## Finding a crystal with a chosen volume per atom among crystals of space group R3m

This search covers 10 crystals of space group R3m. The target is a volume per atom of 20.377 Å³, within 0.800 Å³, calculated with PET-MAD-S 1.6 in UPET 0.3.1 for one candidate at a time. Known values of the mean atomic mass for the candidates are as follows.

```
candidate    mean atomic mass (u)
Cd4HgTe5                   128.82
AlGaIn2As3P                 72.76
Cd2AsI                     106.66
HfNbSiC                     77.87
TiInCN                      47.18
Sr2ClF3                     44.61
Al6GaAs7                    54.00
Si7C                        26.08
Hf5Ge2SnC2                 118.04
Cd5TeS4                     81.79
```

Within crystals of space group R3m, earlier data show that crystals with a higher mean atomic mass mostly also have a larger volume per atom. This is used to direct the search. Starting with Al6GaAs7, the result is 22.905 Å³. The value lies above the target. The next candidate has a lower mean atomic mass: Sr2ClF3, at 44.61 u, which gives 19.996 Å³. This matches the target of 20.377 Å³ within the tolerance, so the search is complete.